Using SIESTA 5.4.2 with AM05, runs at several settings were made to find the strain along [001] under uniaxial stress at which the volume per atom of TiSi (Pnma) is 14.45 Å³, within 0.01 Å³. Only the settings -1.5, -0.75, 0, +0.75 and +1.5 % were available for the runs.

The search begins at 0 %, where the result is 14.52 Å³. Physics gives a clear hint here: stretching a crystal usually gives it more volume. With the value too high, the next setting to try was -0.75 %, and it produced 14.46 Å³. This is close enough to the target of 14.45 Å³, so the search ended after two runs.